# Crystals that contain cadmium: a search by formation energy

We search 9 crystals that contain cadmium for one with a formation energy of 0.181 eV/atom, allowing 0.040 eV/atom either way. Each candidate is calculated on its own, with LDA in VASP.

The mean atomic mass is already known for every candidate. Here it is:

```
candidate,mean atomic mass (u)
CdNi (WC type),86
Cd6Hg2Te6SeS (R3m),122
MnCdTeSe (R-3m),93
Sm2YZn4Cd (R-3m),95
Cd2PbO4 (spinel),71
MgCdTeSe (P4/mmm),86
CdCu2O4 (I4_1/a),43
Cd3TeS2 (I4/mmm),88
V4ZnCdO8 (F-43m),36
```

For crystals that contain cadmium, a higher mean atomic mass mostly goes with a higher formation energy, as earlier results show. That helps us decide which candidate to try.

We begin with CdCu2O4, and the result is -0.991 eV/atom. Since the result is too low, the next candidate should have a higher mean atomic mass. We take CdNi (86 u) and get 0.177 eV/atom. This crystal meets the target of 0.181 eV/atom, so no more candidates need to be checked. In total the search took two runs.